Using VASP at the PBEsol level, I search 12 crystals of two elements for a transverse speed of sound of 4.95 km/s, with a tolerance of 0.10 km/s, calculating one candidate at a time.

The following table lists the mean atomic mass of all candidates, which is known beforehand.

```
candidate   structure  mean atomic mass (u)
RhPb           P6/mmm                 155.1
InPt3      Cu3Au type                 175.0
Nb3Si           Pm-3n                  76.7
PdAs2            C2/c                  85.4
SiGe        rock salt                  50.4
Si7C             Amm2                  26.1
Ga2Se3           R-3c                  75.3
AlMo3           Pm-3n                  78.7
Be5Au           F-43m                  40.3
Ni4Mo            I4/m                  66.1
AlPd            P2_13                  66.7
TiSi2          P6_222                  34.7
```

Since earlier results for crystals of two elements mostly pair a higher mean atomic mass with a lower transverse speed of sound, I use the mean atomic mass to pick which candidate to try. For the first candidate, AlPd, the calculation gives 3.04 km/s. The value lies below the target, so I select Si7C, with a lower mean atomic mass of 26.1 u. I find 4.98 km/s. This crystal matches the target of 4.95 km/s within the tolerance, so it is the one I was looking for. The search took two runs.